Using r2SCAN in the unnamed code, we calculate the refractive index of 9 crystals that contain thallium one by one until a value of 2.02, within 0.03, is found.

The band gap of each candidate is known from earlier calculations and is listed in the following table.

```
candidate  structure  band gap (eV)
TlPbI3          Cmcm           2.53
CsKTl2O2         P-1           1.65
AlTlF4        P4/mmm           4.75
CsK3Tl4O4         P1           1.60
Tl2TeS4         I4/m           1.16
Tl2SiF6        Fm-3m           5.37
KTlO            C2/m           1.50
TlCl       rock salt           2.72
CsTlO           C2/m           1.79
```

In crystals that contain thallium, as earlier results show, those with a larger band gap mostly have a lower refractive index. The search is directed accordingly.

1. We start with KTlO, which gives 2.15.
2. This is too high, so a crystal with a larger band gap comes next: CsTlO, whose band gap is 1.79 eV. It gives 2.15.
3. The value exceeds the target, so we turn to a larger band gap and calculate TlCl (2.72 eV), which yields 2.01.

With this result, the crystal sought has been found, after three runs in total.